# Matching a required substitution energy within lead-doped crystals

The task is to find, among 9 lead-doped crystals, one whose substitution energy is 6.055 eV within 0.100 eV. The substitution energy comes from r2SCAN calculations in VASP, run for one candidate at a time. For each candidate, the change in volume per atom from earlier calculations is as follows.

```
candidate,crystal structure,defect,change in volume (%)
In2Pt8As,P4/mmm,"Pb-doped, cell of 44 atoms",0.5
Al2GaCo3,P4/mmm,"Pb-doped, cell of 24 atoms",4.8
Al5Mo,P6_322,"Pb-doped, cell of 36 atoms",2.2
Al3Pt2,P-3m1,"Pb-doped, cell of 45 atoms",1.6
Ba4Bi3,I-43d,"Pb-doped, cell of 28 atoms",0.2
Ag2SiTe3,Cmc2_1,"Pb-doped, cell of 36 atoms",1.6
MoP,WC type,"Pb-doped, cell of 36 atoms",3.5
Ta2Al5Ag,P4/mmm,"Pb-doped, cell of 32 atoms",1.1
CsAl3,I-4m2,"Pb-doped, cell of 24 atoms",1.9
```

In earlier results for lead-doped crystals, the change in volume per atom and the substitution energy mostly rise together. A larger change in volume per atom therefore points to a higher substitution energy, and that guides the choice.

The first candidate is Pb-doped In2Pt8As, with a substitution energy of 1.293 eV. That is too low, so the next pick has a larger change in volume per atom: Pb-doped MoP, with 3.5 %. It gives 6.095 eV. The value is acceptably close to 6.055 eV, which makes this crystal the answer.